Among 11 films with (001) faces, we look for one whose ionisation energy equals 5.51 eV, within 0.10 eV, calculating one candidate after another with PBEsol in VASP 6.6.1. From earlier calculations, the mean nearest-neighbour distance of every candidate is already known:

```
candidate	crystal structure	film	mean nearest-neighbour distance (Å)
HfGeO4(001)	I4_1/a	7.8 Å	1.832
ZnSi2SnO6(001)	C2/c	5.1 Å	1.695
CaS(001)	rock salt	11.3 Å	2.790
Pb3TeSe2(001)	Immm	13.2 Å	2.930
Ag2CO3(001)	P2_1/m	9.8 Å	1.564
YNbO4(001)	P2/c	10.5 Å	1.940
PbTe(001)	rock salt	19.3 Å	3.096
AgCl(001)	–	11 Å, Ag at the surface	2.692
SiO2(001)	P4_12_12	5.2 Å	1.572
CO2(001)	P4_12_12	4.2 Å	1.291
Sr2PdO3(001)	–	13 Å, Sr at the surface	2.169
```

For films with (001) faces, earlier results indicate that the mean nearest-neighbour distance and the ionisation energy mostly move in opposite directions. The search therefore picks candidates by their mean nearest-neighbour distance.

We start with Pb3TeSe2(001), which gives 4.63 eV. To bring the result up toward the target, we choose a smaller mean nearest-neighbour distance: CaS(001) with 2.790 Å, giving 4.86 eV. Since the value is too low, the next choice is AgCl(001), with a smaller mean nearest-neighbour distance of 2.692 Å. The calculation returns 5.45 eV. With this result, the crystal matches the target, and the search finishes.